# Finding the strain along [1-100] under uniaxial stress that gives ZrHfC2 (R-3m) a chosen volume per atom

This search looks for the strain along [1-100] under uniaxial stress that gives ZrHfC2 (R-3m) a volume per atom of 12.544 Å³, to within 0.010 Å³. Each run is a PBE calculation in VASP. The possible settings are -3.6, -2.4, -1.2 and 0 %. Values between them were not calculated.

The search starts at 0 %. This gives 12.802 Å³. The last result was too high. In general, stretching a crystal usually gives it more volume. This led to −1.2 % as the next setting, with a result of 12.713 Å³. A straight line through the last two runs reaches the target at about −3.5 %. The nearest available setting is −3.6 %. It gives 12.543 Å³. This is close enough to the target. The search took three runs in all.